Search over 15 crystals of space group R3. Target band gap: 3.6 eV within 0.2 eV. Each candidate is a separate WC calculation in SIESTA. Already available for all candidates: the mean atomic mass.

\begin{tabular}{lr}
\hline
candidate & mean atomic mass (u) \\
\hline
Pt4Bi7Sb & 197.1 \\
InAg4Bi & 125.9 \\
Zn4CdGeO6 & 45.2 \\
AlGa2InO6 & 37.7 \\
ZnCdSn2O6 & 51.1 \\
ScGa2InSe6 & 77.3 \\
ScGa3O6 & 35.0 \\
Sc2AlInO6 & 32.8 \\
ScGaIn2O6 & 44.0 \\
AlGa3O6 & 33.2 \\
YAl3O6 & 26.6 \\
GaIn2BiO6 & 60.4 \\
La5YO9 & 61.8 \\
ScAlGaBiO6 & 44.7 \\
ScAl2BiO6 & 40.4 \\
\hline
\end{tabular}

Known trend for crystals of space group R3: as mean atomic mass rises, band gap mostly falls. The choice of candidates follows this.

The search starts with ScGa3O6, which gives 3.1 eV. The result is below the target. YAl3O6 has a lower mean atomic mass (26.6 u) and is tried next. It gives 4.9 eV. The result is above the target. AlGa3O6 has a higher mean atomic mass (33.2 u) and is tried next. It gives 3.1 eV. That is too low. Next comes a crystal with a lower mean atomic mass: Sc2AlInO6, at 32.8 u. It gives 3.6 eV. This is the crystal that was looked for. The search ends here.